Pressure as a route to a target band gap in SrTiO3 (cubic perovskite)

For SrTiO3 (cubic perovskite), the aim is a band gap of 3.44 eV, within 0.01 eV, and the pressure needed for it is sought through calculations with G0W0@PBE in ABINIT 10.8.3. The crystal structures had been relaxed with PBEsol before these calculations. Runs could be performed at 0, 5, 10 and 20 GPa and at no other settings.

To begin with, a run at 0 GPa gives 3.31 eV.
With the first run placed at the extreme end of the range and its result too low, the search could only move in one direction. 10 GPa was therefore tried next, giving 3.44 eV.
The result falls within the tolerance, which concluded the search.